**Picking a crystal by its band gap among crystals of space group R3**

So we have 10 crystals of space group R3 to pick from. Target band gap: 3.0 eV, tolerance 0.1 eV. Calculations are TPSS in VASP, one crystal at a time. We didn't relax the structures in this step. They'd been relaxed with PBEsol before.

We don't have to calculate the mean atomic mass. It's already known for every candidate:

```
candidate   mean atomic mass (u)
Pd4Si3Ge                   72.82
Li2NbBiO6                  41.18
FeCo3Si4                   43.12
Si3Ge3N8                   29.59
LiNb2HO6                   28.98
Co3RuSi4                   48.78
MgHgGeSnO6                 51.22
TiFe2PbO6                  46.28
MgCdGeSnO6                 42.40
MgZnGeSnO6                 37.70
```

For crystals of space group R3, a higher mean atomic mass mostly goes with a smaller band gap. That is what earlier results show. So it guides our choice.

Let's begin with FeCo3Si4. We get 0.0 eV.

The value is too low, so we move to a lower mean atomic mass. We take LiNb2HO6 (28.98 u) and get 3.0 eV.

That matches 3.0 eV. This is the one. It took two runs.